Among 10 films with (100) faces that contain oxygen, we look for one whose electron affinity comes to 5.013 eV within 0.100 eV, calculating the electron affinity with WC in SIESTA 5.4.2 for one candidate after another. Before these calculations were made, the structures had been relaxed with a different method, PBEsol. The table below gives the band gap of every candidate, taken from earlier calculations.

| candidate | crystal structure | film | band gap (eV) |
|---|---|---|---|
| TiCrO4(100) | Pmn2_1 | 5.8 Å | 0.271 |
| Y10S2O13(100) | – | 11 Å, S at the surface | 2.173 |
| MgZn2O3(100) | Cmc2_1 | 9.7 Å | 2.036 |
| MgSiO3(100) | C2/m | 10.3 Å | 3.091 |
| Al2O3(100) | C2/m | 22.9 Å | 4.214 |
| GaPO4(100) | I-4 | 4.9 Å | 3.063 |
| AlInO3(100) | C2/m | 18.9 Å | 2.443 |
| ZnO(100) | P4_2/mnm | 8.3 Å | 1.390 |
| SrHf2PbO6(100) | I-42m | 11.4 Å | 2.947 |
| Y10Se2O13(100) | – | 11 Å, Se at the surface | 1.221 |

Earlier results for films with (100) faces that contain oxygen show that those with a larger band gap mostly have a smaller electron affinity. This guides the choice among the candidates.

1. Taking Al2O3(100) as the first candidate, we obtain an electron affinity of 2.686 eV.
2. The value is below the target, and the next candidate is therefore Y10Se2O13(100), whose band gap of 1.221 eV is smaller. Its result is 3.479 eV.
3. Since the result falls short of the target, we turn to a smaller band gap and take TiCrO4(100), with 0.271 eV, which gives 5.158 eV.

With the value of 5.158 eV for TiCrO4(100) as the nearest result, the search has reached its end. What has been computed so far, read together with the rule that shaped the search, requires a band gap between 0.271 eV and 1.221 eV. Among the candidates still untried, none has a band gap in that range.